**W (bcc): setting the phonon-limited resistivity at 300 K by biaxial strain in the (111) plane**

This section looks for the biaxial strain in the (111) plane that brings the phonon-limited resistivity at 300 K of W (bcc) to 5.7 μΩ cm within 0.1 μΩ cm. Each run is an r2SCAN calculation in the unnamed plane-wave code. The settings we are able to run are -2, -1, 0, +1 and +2 %, and no others.

At 0 %, our first calculation gives 5.1 μΩ cm.

Since the value is too low and one run gives no direction, we try -1 % next, which gives 4.8 μΩ cm.

From the last two runs, a linear estimate puts the target at roughly +2.0 %. We run at +2 %, as close as we can get, and obtain 5.6 μΩ cm.

This is within the tolerance of the target, so the search stops here.

Below is the full list of runs, kept in the order in which they were made.

```
strain (%),resistivity from phonons at 300 K (μΩ cm)
0,5.1
-1,4.8
2,5.6
```